Setting the pressure to reach a chosen mean nearest-neighbour distance in MoSiC2 (P-4m2)

This section looks at the mean nearest-neighbour distance of MoSiC2 (P-4m2). We look for the pressure where it equals 1.9315 Å, within 0.0020 Å. All runs use PBEsol in VASP. Only the following settings are possible for the runs: 0, 2.5, 5 and 7.5 GPa.

We start at 0 GPa. The result is 1.9352 Å.

The value so far is too high. We know that pressure usually brings the atoms closer together. So the next run used 5 GPa. It gave 1.9197 Å.

Since the target is between the values at 0 GPa and 5 GPa, we run at 2.5 GPa. This gives 1.9272 Å.

0 GPa and 2.5 GPa are neighbouring settings. Their results enclose the target of 1.9315 Å. Still, both miss the tolerance. The nearer result is for 0 GPa, at 1.9352 Å. A straight line between them meets the target at about 1.2 GPa.